Question: at which biaxial strain in the (0001) plane does the mean nearest-neighbour distance of MgCd2O3 (P-3m1) reach 2.258 Å, within 0.002 Å? We answer this with PBE calculations in CP2K 2026.2. Only the settings -2, -1, 0, +1 and +2 % are available for runs.

The search begins at 0 %, with a result of 2.278 Å. So far the result is too high. From physics, stretching a crystal usually moves its atoms apart. The next setting is chosen on the side this points to. -2 % gives 2.259 Å. Result: -2 % gives 2.259 Å, which meets the target.